Calculations with HSE06@PBE in GPAW determine at which biaxial strain in the (001) plane the minimum direct gap of Si2GeO6 (C2) reaches 6.565 eV within 0.007 eV. The calculations use structures previously relaxed with PBE. Runs exist for -1.5, 0, +1.5 and +3 % and for no other setting.

A first run at 0 % gives 6.667 eV.

The value is too high. Since a single run gives no direction, a second run follows at -1.5 %, giving 6.697 eV.

Since the last step went the wrong way, +1.5 %, on the other side, comes next and gives 6.624 eV.

A straight line through the last two runs reaches the target at about +3.9 %. The nearest available setting, +3 %, gives 6.564 eV.

The result matches the target of 6.565 eV within tolerance, and no further runs are needed.